For TiW3C2N2 (P3m1), we seek the strain along [1-100] under uniaxial stress that brings the volume per atom to 10.21 Å³, allowing a deviation of 0.01 Å³. The values come from UPET 0.3.1 calculations with PET-OMAD-S. Calculations are available at -0.8, 0, +0.8 and +1.6 % and at no other settings.

We begin at +0.8 %, where the calculation yields 10.16 Å³.

So far the result is too low. It is known that stretching a crystal usually gives it more volume, and this points the search toward +1.6 %. The value there is 10.21 Å³.

Here the result agrees with the target of 10.21 Å³ to within the tolerance, and the search closes after two runs.